NbBi (I4_1md): finding the right biaxial strain in the (001) plane for a target volume per atom

At which biaxial strain in the (001) plane does the volume per atom of NbBi (I4_1md) come to 23.378 Å³, give or take 0.030 Å³? We answer this with PBE runs in GPAW 26.7.0. The available settings are limited to -1.6, -0.8, 0, +0.8 and +1.6 %, and the answer must be sought among these.

Starting point −0.8 %, result 23.027 Å³. With the value too low and knowing that stretching a crystal usually gives it more volume, we step over to +0.8 %. That run gives 23.361 Å³. That is within the tolerance, so the search stops here after two runs.